This entry records the search for a crystal, among 14 crystals that contain indium, with an estimated Vickers hardness of 5.15 GPa, within 0.08 GPa. The estimated Vickers hardness is calculated with LDA in CP2K 2026.2, one candidate at a time. Previous calculations give the following values of the bulk modulus for the candidates.

```
candidate      structure  bulk modulus (GPa)
In4Sb3P             Pmm2                51.0
Al2In2SbP3            Pm                67.5
InP             wurtzite                70.6
AlIn3P4            P-4m2                75.3
In6As5P             P3m1                61.2
GaIn3P4            P-43m                75.0
InAlN2              P3m1               167.5
GaInAsP             Pmm2                71.5
In3As2P            I-4m2                62.9
Al2GaInSb2As2         Pm                60.3
AlGaIn2As2P2        Fmm2                72.5
AlGaIn2Sb4         P-4m2                51.2
GaInSbAs            Pmm2                56.8
AlIn2Sb3            P3m1                49.6
```

For crystals that contain indium, previous results show a tendency for the estimated Vickers hardness to be higher where the bulk modulus is higher. This is used to guide the search.

1. GaInAsP is taken as the starting candidate, and its estimated Vickers hardness is found to be 5.83 GPa.
2. Too high, so In6As5P is tried next, with a lower bulk modulus of 61.2 GPa. Its result is 4.24 GPa.
3. From the last two results, a linear estimate suggests a bulk modulus of about 67.1 GPa. The nearest candidate still available is Al2In2SbP3, with a bulk modulus of 67.5 GPa. It returns 5.10 GPa.

This is close enough to the target of 5.15 GPa, and the search concludes with this crystal after three runs.